Screening crystals of space group P3m1 that contain oxygen by longitudinal speed of sound

We searched 10 crystals of space group P3m1 that contain oxygen for one with a longitudinal speed of sound of 4.9 km/s, within 0.1 km/s, computing the longitudinal speed of sound of each candidate in turn with CHGNet 0.3.0 in the chgnet package.

The candidates and their known mean atomic mass are as follows.

```
candidate  mean atomic mass (u)
MgZn2O3                    33.8
MgCuO2                     30.0
FeCuSO                     41.9
MgCdCo4O6                  39.0
MgCoO2                     28.8
Mg5CoO6                    23.0
MgZn4CdO6                  41.2
CsYWMoO8                   52.5
MgCo2O3                    31.7
MgCd2O3                    49.5
```

For crystals of space group P3m1 that contain oxygen, earlier results show a lower longitudinal speed of sound mostly where the mean atomic mass is higher, so this trend guides the search.

A first calculation for MgCo2O3 yields a longitudinal speed of sound of 5.4 km/s. This is too high, so we turned to a crystal with a higher mean atomic mass: MgCdCo4O6, whose mean atomic mass is 39.0 u, gives 4.9 km/s. With this the target of 4.9 km/s is met within the tolerance, and this crystal is the answer.